**Target density of NbN (WC type): determination of the pressure**

The pressure is sought at which NbN (WC type) has a density of 8.25 g/cm³ within 0.01 g/cm³. Each run is an r2SCAN calculation in the unnamed code. Settings other than 0, 1.5, 3 and 4.5 GPa are not available.

First run: 0 GPa, with 8.17 g/cm³. So far the value is too low, and pressure raises the density. This points to 1.5 GPa, which gives 8.21 g/cm³.

The last two runs, joined by a straight line, reach the target at about 3.0 GPa. The run at 3 GPa, the nearest setting, yields 8.25 g/cm³. The result is within the tolerance, so the search stops here, after three runs.